The task is to find, among 10 crystals that contain platinum, a crystal whose volume per atom is 9.9 Å³ within 0.5 Å³. Each candidate is calculated in turn with r2SCAN, using the unnamed code. For every candidate the mean atomic mass is known beforehand, as listed here.

<table>
<tr><th>candidate</th><th>mean atomic mass (u)</th></tr>
<tr><td>Ta2Al5Pt (P4/mmm)</td><td>86.5</td></tr>
<tr><td>MnFe2Co2NiPdPt (R3m)</td><td>80.6</td></tr>
<tr><td>InPt3 (Cu3Au type)</td><td>175.0</td></tr>
<tr><td>Cs2PtI6 (Fm-3m)</td><td>135.8</td></tr>
<tr><td>Mn2CoNi12Pt (I4/mmm)</td><td>66.8</td></tr>
<tr><td>Nb3AgPtW3 (Pmmm)</td><td>141.6</td></tr>
<tr><td>Ti4Pd3PtGe4 (P-43m)</td><td>83.0</td></tr>
<tr><td>PtRh2 (Immm)</td><td>133.6</td></tr>
<tr><td>PdPt3TeSe3 (Pm)</td><td>132.0</td></tr>
<tr><td>Mn6NiPtN2 (P4/mmm)</td><td>61.1</td></tr>
</table>

In earlier results for crystals that contain platinum, those with a higher mean atomic mass have mostly had a larger volume per atom, so we choose candidates with this in mind.

Take Ti4Pd3PtGe4 first. Its calculated volume per atom is 17.3 Å³.

Since the value is too high, we choose Mn6NiPtN2, with a lower mean atomic mass of 61.1 u, and obtain 10.2 Å³.

With this result we have found the crystal sought, and the search ends.